**Searching crystals that contain nitrogen for a given longitudinal speed of sound**

Which of 11 crystals that contain nitrogen has a longitudinal speed of sound of 5.7 km/s, within 0.1 km/s? The longitudinal speed of sound was calculated for one candidate at a time with PET-OMat-S in UPET.

The following table lists the volume per atom of each candidate, taken from earlier calculations.

| candidate | structure | volume per atom (Å³) |
|---|---|---|
| Y3Al3In2N8 | Pm | 14.358 |
| Hf3Nb2C2N3 | Imm2 | 11.695 |
| ScN | rock salt | 11.529 |
| ScAl2GaIn2N6 | Cm | 13.171 |
| ZnSiN2 | R-3m | 8.794 |
| NbW2CN2 | P-6m2 | 10.677 |
| HfTiN2 | P-3m1 | 11.151 |
| Ga5AsP3N | Imm2 | 19.281 |
| HfTi3AlN3 | P-6m2 | 12.080 |
| Y2ScGaN4 | P-42m | 15.667 |
| ScAl2GaN4 | Cm | 11.900 |

For crystals that contain nitrogen, earlier results indicate that the longitudinal speed of sound is mostly lower where the volume per atom is larger. The choice of candidates follows this tendency. The first candidate is ScN, whose longitudinal speed of sound comes out as 9.7 km/s. The value lies above the target. Ga5AsP3N, whose volume per atom is larger at 19.281 Å³, is therefore calculated next and gives 5.7 km/s. This crystal meets the target within the tolerance and is the one sought.